The question here is at which biaxial strain in the (0001) plane the maximum zone-centre phonon frequency without LO shift of GaInSeS (R3m) reaches 288 cm⁻¹, within 1 cm⁻¹. We answer it with PBE+D3(BJ) calculations in VASP. Runs can be done at -1.6, -0.8, 0 and +0.8 %, but not at any setting in between or beyond.

Our starting point is 0 %, which gives 293 cm⁻¹. Since the result is too high and the direction is not yet known, we make a second run at -1.6 %. The result is 302 cm⁻¹.

Drawing a straight line through the last two points puts the target near +0.89 %, so we run at +0.8 %, the closest setting available, and get 288 cm⁻¹. That falls close enough to 288 cm⁻¹, and the search is done.